Our task is to find a crystal. It should have an effective electron mass of 2.410 mₑ, within 0.080 mₑ. The candidates are 12 crystals of two elements, and we calculate them one by one with rev-vdW-DF2 in VASP 6.6.1.

The next table shows one known value per candidate. It is the minimum direct gap, taken from earlier calculations.

```
candidate       minimum direct gap (eV)
H2S (P4_2nm)                       4.39
Sb2S3 (Pnma)                       1.22
Sb2Se3 (Pnma)                      0.79
GaTe (C2/m)                        0.67
OsO4 (C2/c)                        3.15
RuS2 (Pa-3)                        0.78
RuO4 (C2/c)                        2.39
BrF3 (Cmc2_1)                      2.21
TeBr2 (rutile)                     0.64
MoO3 (Pnma)                        2.63
MoCl6 (Im-3m)                      1.43
SnBr4 (P2_1/c)                     2.18
```

Here is a useful pattern from earlier results. Among crystals of two elements, the effective electron mass is mostly larger when the minimum direct gap is larger. This guides the search. Our first choice is GaTe. For it we obtain 0.126 mₑ. This result is too low. So we pick a crystal with a larger minimum direct gap. We choose OsO4, whose minimum direct gap is 3.15 eV. It gives 2.384 mₑ. This crystal fits. The search is over.